Target density of CoNiRuSi6 (P3m1): determination of the required biaxial strain in the (0001) plane

Sought is the biaxial strain in the (0001) plane at which CoNiRuSi6 (P3m1) has a density of 5.413 g/cm³, within 0.008 g/cm³. Calculations with LDA in VASP are used. Only -1.5, -0.75, 0, +0.75 and +1.5 % are supported as settings for new runs.

Starting at -0.75 %, the result is 5.458 g/cm³. It is known that stretching a crystal usually lowers its density. With the current value too high, 0 % was therefore chosen next, and 5.413 g/cm³ was obtained. The target of 5.413 g/cm³ is thus met within the tolerance, and the search is concluded after two runs.